## Finding the pressure that gives Ta2Nb2VN5 (C2/m) the wanted lattice parameter a

At which pressure does Ta2Nb2VN5 (C2/m) have a lattice parameter a of 10.230 Å? We accept a deviation of 0.005 Å. The calculations use PBE in SIESTA 5.4.2. Only the settings 0, 3, 6 and 9 GPa can be used for the runs.

The first run is at 0 GPa. It gives 10.294 Å. With 3 GPa we get 10.261 Å. We chose this setting because the last value was too high and pressure usually shortens the lattice parameters. A linear estimate from the last two runs gives about 5.8 GPa. The nearest setting available is 6 GPa. There we get 10.229 Å. That meets the target of 10.230 Å. No more runs are needed.